At which pressure does the shortest interatomic distance of ZrSe2 (fluorite) come to 2.484 Å, within 0.020 Å? Calculations with PBEsol in the unnamed plane-wave code answer this. Only the settings -2, -1, 0, 3, 7, 15, 30, 50, 75 and 100 GPa can be used for the calculations.

The first run, at 0 GPa, gives 2.818 Å. So far the result is too high. It is known that pressure usually brings the atoms closer together, and this points to 3 GPa as the next setting. That run gives 2.789 Å. The straight line through the last two points crosses the target at about 34.6 GPa. Running at 30 GPa, the closest available setting, gives 2.625 Å. From the last two runs, a linear estimate places the target near 53.2 GPa. The run at 50 GPa, the nearest available setting, gives 2.551 Å. Drawing a straight line through the last two results gives about 68.1 GPa for the target. The closest setting that can be run is 75 GPa. It gives 2.480 Å. This is within the tolerance, so the search ends here after five runs.